**RbV2SbO6 (I-42m): pressure required for a given maximum atomic spin moment**

The pressure is sought at which RbV2SbO6 (I-42m) has a maximum atomic spin moment of 0.995 μB (tolerance 0.004 μB). Runs are done with WC in SIESTA 5.4.2. All structures were first relaxed with r2SCAN and then used as input. Calculations are restricted to the settings 0, 3, 6 and 9 GPa.

The first run, at 6 GPa, gives 0.953 μB. Too low. With one point the trend is unknown, so 0 GPa is tried next, giving 0.993 μB. This is within tolerance of the target, and the search ends.